## Tuning the volume per atom of ZrTiSi4 (F222) by changing the biaxial strain in the (001) plane

In this example, the question is at which biaxial strain in the (001) plane the volume per atom of ZrTiSi4 (F222) reaches 15.002 Å³, within 0.030 Å³. To answer it, we run calculations with LDA in SIESTA. Before you choose, check which settings are available. The calculations exist only for 0, +0.8, +1.6 and +2.4 %.

Starting at 0 %, the result is 14.801 Å³. So far the value is too low. Since stretching a crystal usually gives it more volume, the next setting should lie on the side this points to, so we try +1.6 %. It gives 15.203 Å³. Using a straight line through the two latest results, the estimate is about +0.80 %. The closest setting we can use is +0.8 %, and it yields 15.002 Å³. We are now within the tolerance, which ends the search after three runs.